### Selecting from crystals of space group P-6m2 by maximum zone-centre phonon frequency without LO shift

This section describes a search among 10 crystals of space group P-6m2 for a maximum zone-centre phonon frequency without LO shift of 616 cm⁻¹, within a tolerance of 20 cm⁻¹. Each candidate was calculated in turn with PET-MAD-S 1.6 as implemented in UPET. We list below the mean atomic mass of all candidates, which is known beforehand.

\begin{tabular}{lr}
\hline
candidate & mean atomic mass (u) \\
\hline
Cd2Cu2AsP & 76.3 \\
HfGaAs2F & 83.4 \\
NbMo3N4 & 54.6 \\
InCuAg & 95.4 \\
Ge2Pb & 117.5 \\
Li2Be2SbAs & 38.1 \\
Ta2Nb3C5 & 70.1 \\
Zr7Nb2 & 91.6 \\
TaNbGe2 & 104.8 \\
Rh9Mo & 102.2 \\
\hline
\end{tabular}

For crystals of space group P-6m2, earlier results indicate that the maximum zone-centre phonon frequency without LO shift is mostly lower where the mean atomic mass is higher. The choice of candidates follows this trend.

Starting with Ta2Nb3C5, we obtain a maximum zone-centre phonon frequency without LO shift of 581 cm⁻¹. The result falls short of the target, which points to a crystal with a lower mean atomic mass. For NbMo3N4, with 54.6 u, the value is 621 cm⁻¹. This crystal satisfies the target of 616 cm⁻¹, which ends the search.